# A search over strain along [0001] under uniaxial stress for a chosen transverse strain of Mn2CdTe3 (P-6m2)

The aim was to find the strain along [0001] under uniaxial stress at which the transverse strain of Mn2CdTe3 (P-6m2) reached 0.33 %, within 0.07 %. This was done with PBE calculations in VASP. Runs were possible at -2, -1, +1 and +2 % and at no intermediate or further settings.

The first run, at +2 %, gave −0.68 %. The value so far was too low. Since a crystal that is stretched in one direction usually shrinks across it, the next run used −1 %, which gave 0.36 %. That value was close enough to 0.33 %, and no further runs were made. In total the search took two runs. An interpolation between the runs placed exactly 0.33 % at about −0.91 %.